**Reaching a target volume per atom in Hf4WSi5 (R-3m) by varying the pressure**

The task is to find the pressure that brings the volume per atom of Hf4WSi5 (R-3m) to 17.43 Å³, within 0.06 Å³. Each run is a MACE-MPA-0 calculation in MACE 0.3.16. Only the settings 0, 3, 6 and 9 GPa are open to us.

The first run, at 0 GPa, gives 18.26 Å³. At this point the value is too high. A known fact helps here: pressure lowers the volume per atom. It points the search toward 6 GPa. The value for 6 GPa is 17.41 Å³. That result is close enough to the target of 17.43 Å³. The search stops here.